In this exercise, the band gap of 10 crystals of space group Cc that contain arsenic is calculated candidate by candidate with PBEsol in Quantum ESPRESSO 7.5, until one is found at 1.273 eV within 0.050 eV. The mean atomic mass of each candidate is already known and is listed below.

```
candidate  mean atomic mass (u)
Nb2AsP                       73
Ga3AsP2                      58
In3AsP2                      80
Ga3As2N                      62
AsNO                         35
GaAl3As4                     56
Nb4AsP3                      67
Al2AsP                       40
AlGa2As3                     65
Ga3As2P                      65
```

Since earlier results for crystals of space group Cc that contain arsenic show that a higher mean atomic mass mostly accompanies a smaller band gap, we let the mean atomic mass guide the choice.

1. For In3AsP2, the first candidate, the band gap is found to be 0.226 eV.
2. The result falls short of the target. We therefore turn to Ga3As2N, whose mean atomic mass is lower at 62 u, and obtain 0.169 eV.
3. Contrary to the guide, the value for Ga3As2N departs from the target. The mean atomic mass does not account for everything, and the search is continued. Since the value is too low, the next candidate should have a lower mean atomic mass. We choose Al2AsP (40 u), which gives 1.330 eV.
4. Too high a value calls for a higher mean atomic mass. The next candidate is GaAl3As4, at 56 u, and it yields 1.280 eV.

For GaAl3As4 we obtain 1.280 eV, which satisfies the condition. This concludes the search after four runs.